Searching films with (0001) faces for a given surface energy

Candidates: 9 films with (0001) faces. Target surface energy: 1.672 J/m², within 0.040 J/m². Method: EAM in LAMMPS, one candidate at a time.

Earlier calculations give the mean nearest-neighbour distance of each candidate:

| candidate | crystal structure | film | mean nearest-neighbour distance (Å) |
|---|---|---|---|
| Al3Cu2(0001) | P-3m1 | 10.0 Å | 2.446 |
| CuAu2(0001) | P-3m1 | 13.2 Å | 2.682 |
| TiNi3(0001) | P6_3/mmc | 10.4 Å | 2.553 |
| Zr(0001) | P6/mmm | 8.4 Å | 3.002 |
| WMo3(0001) | R-3m | 3.6 Å | 2.586 |
| Cu(0001) | hcp | 14.9 Å | 2.549 |
| Mg(0001) | hcp | 7.7 Å | 3.140 |
| Ag3Au2(0001) | R-3m | 11.8 Å | 2.851 |
| Au(0001) | P6_3/mmc | 16.7 Å | 2.836 |

Earlier results cover films with (0001) faces. In these, the surface energy is mostly lower where the mean nearest-neighbour distance is larger. The search uses this as a guide. Candidate one is WMo3(0001). Result: 2.860 J/m². The result exceeds the target. So the search moves to a larger mean nearest-neighbour distance, picking Zr(0001) (3.002 Å). The result is 1.682 J/m². This crystal fits the requirement. No further candidates are needed.